Target: a band gap of 0.449 eV within 0.010 eV for Al3SbAs2 (P3m1). Variable: biaxial strain in the (10-10) plane. Calculations: PBEsol, the unnamed code. Restriction: the setting is limited to 0, +0.5, +1 and +1.5 %.

First result, at 0 %, is 0.677 eV. Since the first run already sat at an end of the range and came out too high, every remaining candidate lies on one side of it. Next: +0.5 %. Result: 0.602 eV. By a straight line through the last two points, the target lies at about +1.52 %. Next run at +1.5 %, the nearest possible setting, gives 0.448 eV. The result lies within the tolerance around the target 0.449 eV. The search stops after three runs.